Finding the share of Se replaced by S that gives InSe (single layer) the lattice parameter a we want

The question was at which share of Se replaced by S the lattice parameter a of InSe (single layer) reaches 3.983 Å, within 0.008 Å. I answered it with PBEsol calculations in GPAW 26.7.0. Runs are possible at 0, 25, 50, 75 and 100 % and at no setting in between.

I started at 25 %, which gave 3.947 Å. Too low, but with only one run I couldn't tell which way to move. A second run at 50 % gave 3.908 Å. The last two runs, joined by a straight line, point to roughly 2 %. I used 0 %, the closest available, and it gave 3.985 Å. With that, the target of 3.983 Å is met within the tolerance, and the search is done.